Strain along [001] under uniaxial stress as a control parameter for the band gap of AlGa2InO6 (Cm)

The strain along [001] under uniaxial stress at which the band gap of AlGa2InO6 (Cm) reaches 2.02 eV, within 0.01 eV, was determined from PBE calculations performed with VASP 6.6.1. Runs can be performed only at the settings -2, -1, 0, +1 and +2 %, and no intermediate values are accessible.

A first run at +2 % gave 1.91 eV.

The first run was performed at an end of the range of settings and fell short of the target. The remaining candidates therefore lay on one side only, and the calculation was repeated with +1 %, giving 1.97 eV.

A straight line through the last two runs reaches the target at about +0.2 %. The nearest available setting, 0 %, gave 2.02 eV.

The target of 2.02 eV is thus met within the tolerance, and the search was concluded after three runs.

The following table collects every run described in this section, in the sequence in which it was carried out.

```
strain (%)	band gap (eV)
2	1.91
1	1.97
0	2.02
```